At what share of Nb replaced by Hf does Nb3B2 (P4/mbm) get a density of states near the Fermi level of 0.60 states/eV per atom, within 0.02 states/eV per atom? Calculations with r2SCAN in the unnamed code answer that. The available runs are at 0, 16.7, 50, 83.3 and 100 %, and computing at any other setting was not possible.

At 16.7 %, the first calculation comes out at 0.40 states/eV per atom. To see which way to go from a value that is too low, a second run at 83.3 % is needed. It gives 0.71 states/eV per atom. From a linear estimate through the last two runs, the target should be near 60 %. The closest available setting, 50 %, gives 0.59 states/eV per atom. Close enough: the result is within tolerance, and three runs were needed in total.